The task is to find, among 10 films with (001) faces that contain cobalt, one with a density of states near the Fermi level of 1.196 states/eV per atom, give or take 0.040 states/eV per atom. Each candidate is calculated in turn with PBEsol in VASP. The mean nearest-neighbour distance of every candidate is known from previous calculations. Here they are.

```
candidate	crystal structure	film	mean nearest-neighbour distance (Å)
CoIr2(001)	C2/c	6.5 Å	2.569
Co4Ni(001)	C2/m	10.5 Å	2.400
CoPd(001)	–	9 Å, Pd at the surface	2.483
CoPt(001)	P2/m	19.4 Å	2.549
CoCu5(001)	P2/m	18.5 Å	2.473
MnCoMoB4(001)	–	12 Å, Mn at the surface	1.937
Co(001)	–	9 Å, Co at the surface	2.415
Co2PdPt(001)	–	9 Å, Pt at the surface	2.490
Co4Pt2Rh3(001)	–	12 Å, Pt at the surface	2.520
CoNiMoB4(001)	–	12 Å, Ni at the surface	1.920
```

Among films with (001) faces that contain cobalt, a larger mean nearest-neighbour distance usually goes with a higher density of states near the Fermi level. The search uses this as a guide.

We start with CoPd(001). The calculation gives 1.297 states/eV per atom.

That is too high, so the next candidate should have a smaller mean nearest-neighbour distance. The choice is Co(001), whose mean nearest-neighbour distance is 2.415 Å. It gives 1.183 states/eV per atom.

The result falls within the tolerance. This is the crystal the search set out to find.